# A crystal with a given Young's modulus among crystals of the Cu3Au type

This section looks for a Young's modulus of 65.50 GPa among 8 crystals of the Cu3Au type, with a tolerance of 6.00 GPa. Calculations use optB88-vdW in CP2K 2026.2 and are done one by one. Earlier calculations provide the mean nearest-neighbour distance for all candidates. They are listed here.

```
candidate  mean nearest-neighbour distance (Å)
ScPd3                                   2.8312
ScPt3                                   2.8337
SrCa3                                   3.9803
NbZn3                                   2.7933
AlAg3                                   2.9098
YPb3                                    3.4922
TiZn3                                   2.7808
YIn3                                    3.2928
```

For crystals of the Cu3Au type, a larger mean nearest-neighbour distance mostly goes with a lower Young's modulus. The choice of candidate follows this.

The first candidate is SrCa3. Its Young's modulus comes out at 18.20 GPa.

This is too low. A crystal with a smaller mean nearest-neighbour distance is next: YPb3, with 3.4922 Å. It gives 19.43 GPa.

Too low. Next is YIn3, whose mean nearest-neighbour distance is smaller at 3.2928 Å. The result is 62.19 GPa.

That is within the tolerance, so this crystal is the one sought. The search took three runs.